### Matching a wanted Young's modulus across crystals of space group R-3m

The search covers 10 crystals of space group R-3m and looks for a Young's modulus of 59.90 GPa, allowing 10.00 GPa. Candidates are calculated singly with PET-MAD-S 1.6, using UPET.

The table below lists the mean nearest-neighbour distance of each candidate, as known from earlier calculations.

| candidate | mean nearest-neighbour distance (Å) |
|---|---|
| Cs2Rb2PCl | 3.4417 |
| ZrMoSi2 | 2.5452 |
| HfTi2Nb2N5 | 2.1625 |
| Al4CuPt | 2.5102 |
| Li2Pt3SN8 | 1.9035 |
| Ta4MoC5 | 2.2137 |
| Ta2Nb2WC5 | 2.2173 |
| MgPd | 2.6926 |
| ScInTe2 | 3.0488 |
| Zr2Nb2CN3 | 2.2411 |

The choice is guided by earlier results for crystals of space group R-3m, where the Young's modulus is mostly lower when the mean nearest-neighbour distance is larger.

The first candidate is Cs2Rb2PCl, whose Young's modulus comes out as 14.90 GPa.

With the last result too low, ScInTe2 is chosen next for its smaller mean nearest-neighbour distance of 3.0488 Å. Its calculation gives 60.09 GPa.

Since the result lies within the tolerance around the target of 59.90 GPa, this crystal is the one sought, and the search is complete.